### Which of the films with (110) faces has the ionisation energy we want

Among 13 films with (110) faces, is there one whose ionisation energy comes to 6.2 eV, within 0.2 eV? The ionisation energy of each candidate is worked out in turn, using r2SCAN in the unnamed code.

The band gap of every candidate is known from earlier calculations and is listed here.

```
candidate     crystal structure                   film  band gap (eV)
GeO2(110)                rutile                 15.6 Å           2.20
In2AsP(110)               I-42d                  4.3 Å           2.00
TiNiGe(110)        half-Heusler                 11.9 Å           0.28
Mg2Ge(110)         antifluorite                  9.0 Å           0.61
SnPbO3(110)                Cmcm                  9.3 Å           2.10
La2SeNF(110)               C2/m                 11.4 Å           2.33
GaP(110)            zinc blende                 21.1 Å           1.34
BeSe(110)           zinc blende                  9.2 Å           2.73
SrCaTe2(110)             P4/mmm                 12.9 Å           2.23
SnSiO4(110)              C222_1                  5.1 Å           3.40
ZrTiO4(110)                C2/m                  7.4 Å           3.72
In2PN(110)                    –  8 Å, N at the surface           0.21
LaH3(110)                 Fm-3m                  9.7 Å           1.03
```

Earlier results for films with (110) faces show that those with a larger band gap mostly have a higher ionisation energy as well, which helps to guide the choice.

We start with SrCaTe2(110), which gives 4.8 eV. Too low, so we turn to a larger band gap, choosing SnSiO4(110) (3.40 eV), which gives 8.6 eV. Joining the last two results with a straight line gives a band gap of about 2.66 eV for the target, and among the remaining crystals BeSe(110) (2.73 eV) lies nearest. Its result is 6.3 eV. That settles it: this is the crystal that meets the target of 6.2 eV.